The question is at which biaxial strain in the (100) plane the band gap of LiMgN (Pnma) reaches 2.32 eV, within 0.01 eV. I answer it with PBE calculations in FLEUR. For the structures, I rely on relaxations done with PBEsol before the present calculations. Keep in mind that the setup allows -4.5, -3, -1.5 and 0 % and nothing else.

The first result, at 0 %, is 2.38 eV.

The first run was made at an extreme of the available settings, and the value obtained was too high. Only the settings on one side therefore remain, and -3 % is taken next. It gives 2.25 eV.

Drawing a straight line through the last two results, I expect the target near -1.4 %. I run the nearest available setting, -1.5 %, and get 2.32 eV.

It falls within the tolerance, which ends the search after three runs.

The table below lists all the runs I describe above, in the order I ran them.

| strain (%) | band gap (eV) |
|---|---|
| 0 | 2.38 |
| -3 | 2.25 |
| -1.5 | 2.32 |